To find the pressure that brings the lattice parameter c of NbSi3Ge2C2 (P3m1) to 29.202 Å (within 0.030 Å), a series of PET-OMat-S calculations was run in UPET 0.3.1. Only the following settings can be checked: 0, 2, 4 and 6 GPa.

Run 1 was made at 2 GPa and gave 28.951 Å. The value so far is too low. Since pressure usually shortens the lattice parameters, the next run moves to 0 GPa, which gives 29.203 Å. This lies within tolerance of the target of 29.202 Å, and the search ends after two runs. Between the runs, interpolation puts exactly 29.202 Å at about 0.01 GPa.